Target mean nearest-neighbour distance for HfMoSi (Pnma): search over thickness of a film with (100) faces

The aim is to find the thickness of a film with (100) faces at which the mean nearest-neighbour distance of HfMoSi (Pnma) reaches 2.5430 Å, within 0.0005 Å. This is determined by calculations with PBEsol in VASP 6.6.1. Calculations are available only at the following settings: 3.5, 6.9, 10.4 and 13.8 Å.

Run 1 is made at 6.9 Å and gives 2.5444 Å. Too high so far. The direction cannot be inferred from a single run, so the next run is at 3.5 Å, with a result of 2.5427 Å. This lies within the tolerance of the target value, and the search ends here.